# Finding the biaxial strain in the (001) plane that gives InP (zinc blende) a target band gap

Question: at which biaxial strain in the (001) plane does the band gap of InP (zinc blende) come to 0.47 eV, within 0.01 eV? I answer it with PBEsol calculations in GPAW 26.7.0. Runs are possible at -1, 0, +1 and +2 % only.

I begin with 0 % and get 0.59 eV. That is above the target. I cannot yet tell the direction, so I run +2 % as well. Result: 0.37 eV. Drawing a straight line through the last two results, I expect the target at about +1.1 %. At +1 %, the nearest setting, the result is 0.48 eV. That is within the tolerance, so I stop here.